# Volume per atom of Mg3CdS4 (P-43m) as a function of biaxial strain in the (111) plane

The aim is the biaxial strain in the (111) plane giving Mg3CdS4 (P-43m) a volume per atom of 23.068 Å³, within 0.060 Å³, found by PBEsol calculations in SIESTA 5.4.2. Results are available solely for -4.5, -3, -1.5 and 0 %.

A first calculation at 0 % yields 23.486 Å³. The result is too high, and because stretching a crystal usually gives it more volume, the correction points toward -3 %. The run there gives 22.688 Å³. A straight line through the last two runs reaches the target at about -1.6 %, and the nearest available setting, -1.5 %, gives 23.091 Å³. This is within the tolerance of the target, and the search ends.